Which of 13 crystals of four elements has a mean nearest-neighbour distance of 2.53 Å, within 0.03 Å? The mean nearest-neighbour distance is calculated with r2SCAN in VASP, one candidate at a time.

The table gives the known mean atomic mass for every candidate.

| candidate | structure | mean atomic mass (u) |
|---|---|---|
| Hf2Pt2SeS7 | Cm | 88 |
| Cu2Ir2W3Mo | Pm | 145 |
| LaScB2O6 | R-3 | 30 |
| ZrV2W3Si3 | Amm2 | 92 |
| Cd2GePbAs4 | I-4 | 101 |
| TiPbTeO2 | P4/mmm | 83 |
| Sr2HfRuO6 | P4/mbm | 55 |
| RbAuH2S2 | Pm | 58 |
| HfTiV2Si4 | Pm | 55 |
| TiWSeS | P3m1 | 86 |
| Sb2As2Te3Se3 | Pm | 101 |
| Li2CdGeS4 | Pmn2_1 | 41 |
| CrGe2SeS2 | Immm | 57 |

Earlier results for crystals of four elements show that those with a higher mean atomic mass mostly have a larger mean nearest-neighbour distance. This guides the choice here. For Cu2Ir2W3Mo, the first candidate, the result is 2.66 Å. Above the target. A lower mean atomic mass is tried with Cd2GePbAs4 (101 u), which gives 2.54 Å. This crystal is the one looked for, found after two runs.